The search concerns which of 13 crystals that contain cobalt has a Debye temperature of 531.4 K to within 9.0 K. Candidates are evaluated one by one using PET-OMat-S in UPET. The table below lists the previously known mean atomic mass of each candidate.

```
candidate    structure  mean atomic mass (u)
Co3Cu3Sb2         Amm2                  76.4
CoIrSi2         Pmc2_1                  76.8
Cr4CdCoO8        F-43m                  36.2
CoSn         CsCl type                  88.8
Co3PtSi3Ge          R3                  66.1
TiAlCoNi          P4mm                  48.1
CoNi4Cu5         P-6m2                  61.1
CeFeCoP2         I-4m2                  63.4
MnCoNi            I4mm                  57.5
Ti3Co4Pt          R-3m                  71.8
Mn5Co4Pt        P4/mmm                  70.6
Sc2Co3Ru3C2      P-4m2                  59.4
CoCuPt            I4mm                 105.9
```

Among crystals that contain cobalt, a lower Debye temperature has mostly been found together with a higher mean atomic mass in earlier work. The selection is guided accordingly.

For Mn5Co4Pt, chosen as the starting candidate, the Debye temperature is found to be 421.7 K.

Since this result is too low, a crystal with a lower mean atomic mass is selected next: TiAlCoNi, with 48.1 u, which gives 435.4 K.

As the result is too low, Cr4CdCoO8 is calculated next, its mean atomic mass of 36.2 u being lower. It yields 539.3 K.

The target of 531.4 K is thus met by this crystal, and no further candidates were examined.